### Finding a target density of states near the Fermi level among crystals of space group Cmmm

Question: which of these 11 crystals of space group Cmmm reaches a density of states near the Fermi level of 1.272 states/eV per atom, within 0.040 states/eV per atom? We answer it with LDA (VWN) in FLEUR, one candidate per run. We did not relax the structures with the same method. The relaxation was done before, with PBE. For every candidate, the mean atomic mass is known in advance. Here it is.

<table>
<tr><th>candidate</th><th>mean atomic mass (u)</th></tr>
<tr><td>TaNb3P4</td><td>72.9</td></tr>
<tr><td>ZrTiSi2</td><td>48.8</td></tr>
<tr><td>Fe4Co3Ni</td><td>57.4</td></tr>
<tr><td>NbVO4</td><td>34.6</td></tr>
<tr><td>NbV</td><td>71.9</td></tr>
<tr><td>FeRu</td><td>78.5</td></tr>
<tr><td>Mn2AlB2</td><td>31.7</td></tr>
<tr><td>Cr2AlB2</td><td>30.5</td></tr>
<tr><td>HfTiSi2</td><td>70.6</td></tr>
<tr><td>TiAl2</td><td>33.9</td></tr>
<tr><td>ScHf</td><td>111.7</td></tr>
</table>

Which candidate comes next? For crystals of space group Cmmm, earlier results help. A higher mean atomic mass there mostly means a higher density of states near the Fermi level. First we calculate TaNb3P4. Its density of states near the Fermi level is 0.737 states/eV per atom. Too low. We move to a higher mean atomic mass and choose ScHf, whose mean atomic mass is 111.7 u. The result is 2.032 states/eV per atom. The result is too high, so we go to a lower mean atomic mass. The next candidate is FeRu (mean atomic mass 78.5 u). We get 1.411 states/eV per atom. We made three runs toward the target of 1.272 states/eV per atom. None of them found the wanted crystal. By the search rule and these results, its mean atomic mass should be between 72.9 u and 78.5 u. There is no untried candidate in this range. The closest was FeRu, with 1.411 states/eV per atom.